## Adjustment of the biaxial strain in the (10-10) plane to reach a chosen density for Hg6Te3SeS2 (P31m)

For Hg6Te3SeS2 (P31m), we look for the biaxial strain in the (10-10) plane giving a density of 7.960 g/cm³, accepting results within 0.007 g/cm³. The calculations use PBEsol in the unnamed code. The workflow supports runs at the following settings only: -2.25, -1.5, -0.75 and 0 %.

The search begins with a run at −0.75 %. The result is 7.917 g/cm³.

At this point the result is too low. It is known that stretching a crystal usually lowers its density, so the search moves to −2.25 %, obtaining 8.016 g/cm³.

The last two runs, joined by a straight line, point to about −1.40 %. Running at the nearest available setting, −1.5 %, gives 7.965 g/cm³.

This meets the target of 7.960 g/cm³ within the tolerance, which concludes the search.

The table below lists every run described above, in the order in which it was carried out.

| strain (%) | density (g/cm³) |
|---|---|
| −0.75 | 7.917 |
| −2.25 | 8.016 |
| −1.5 | 7.965 |